# Looking for the thickness of a hydrogen-capped film with (001) faces that gives SiGe (Pmma) the wanted electron affinity

Goal for SiGe (Pmma): find the thickness of a hydrogen-capped film with (001) faces at which its electron affinity reaches 3.581 eV, within 0.030 eV. We calculate this with MS2 in GPAW 26.7.0. The crystal structures were relaxed beforehand with LDA. The available settings are limited to 5.5, 11, 16.5 and 22 Å, and the answer must be sought among these.

At 5.5 Å the first run comes out at 3.186 eV. Since the first run already used an extreme setting and its value was too low, the search can only move one way. 16.5 Å is next and gives 3.718 eV. Target is somewhere between 5.5 Å and 16.5 Å. A run at 11 Å, between the two, gives 3.569 eV. This falls within the tolerance of the target, and the search ends after three runs.